Biaxial strain in the (001) plane and the mean nearest-neighbour distance of TaAlO4 (I-4m2)

We seek the biaxial strain in the (001) plane at which TaAlO4 (I-4m2) has a mean nearest-neighbour distance of 1.929 Å, within 0.001 Å. The answer comes from r2SCAN calculations in VASP 6.6.1. The available settings are -3, -2, -1 and 0 %. No others can be used.

A first run at -1 % gives 1.925 Å.
A value that is too low calls for a change of setting. Since stretching a crystal usually moves its atoms apart, the change went toward 0 %. This gave 1.928 Å.
The result lies within the tolerance. No further runs are needed.